We look for the share of Ge replaced by C that gives SiGe (zinc blende) a Debye temperature of 778 K, within 40 K. Each run is a PBE calculation in CP2K 2026.2. Runs were possible at a fixed set of settings only. These were 0, 25, 75 and 100 %.

The search begins at 100 %, with a result of 1164 K. A value that is too high at an end of the range leaves just one direction to go. So the search moves to 75 %. This run gives 794 K. This is close enough to the target of 778 K. The search stops after two runs.